For InSe (single layer), the biaxial strain in its plane is varied until the band gap reaches 1.225 eV, within 0.010 eV. Each value comes from PBE in VASP 6.6.1. Runs are restricted to -0.5, 0, +0.5 and +1 %, and no other settings can be requested.

Starting at 0 %, the result is 1.391 eV.

The value is too high. With a single point the direction is unclear, so we try +1 %, which gives 1.224 eV.

That is close enough to the target of 1.225 eV, and no further runs are needed.

The runs suggest, by interpolation, that exactly 1.225 eV lies at about +0.994 %.